We look for the biaxial strain in the (0001) plane that brings the density of SiC (P6_3mc) to 3.07 g/cm³, within 0.01 g/cm³, using r2SCAN calculations in GPAW. Only the settings 0, +1.2, +2.4 and +3.6 % are available for calculation.

A first calculation at 0 % yields 3.21 g/cm³.

So far the result is too high, and physics points the way: stretching a crystal usually lowers its density. The search therefore tries +2.4 % and obtains 3.07 g/cm³.

This result lies close enough to the target of 3.07 g/cm³, and the search ends after two runs.